Which crystal, of 13 crystals of space group R3m, reaches a transverse speed of sound of 4.474 km/s, within 0.100 km/s? Candidates are calculated singly with PET-MAD-S 1.6 in UPET.

Candidates with their known mean atomic mass:

\begin{tabular}{lr}
\hline
candidate & mean atomic mass (u) \\
\hline
Cd2SnPb2S5 & 92 \\
BaSrBrN & 80 \\
AgAuSn & 141 \\
ZnAlAsS & 50 \\
Si7Ge3C4 & 33 \\
CuGeAsTe & 85 \\
Li2In2Ag & 70 \\
NbMoSiC & 57 \\
CsRbSI3Br3 & 97 \\
In7Sb2As4P & 98 \\
Al3Ga4N7 & 33 \\
AlGa4N5 & 38 \\
MgZnTe2 & 86 \\
\hline
\end{tabular}

Among crystals of space group R3m, a higher mean atomic mass has mostly gone with a lower transverse speed of sound in earlier results. The choice follows this trend.

The search starts with ZnAlAsS, which gives 3.112 km/s. Since the value is too low, Si7Ge3C4 is tried next for its lower mean atomic mass of 33 u. It gives 4.448 km/s. Si7Ge3C4 meets the target with 4.448 km/s, after two runs.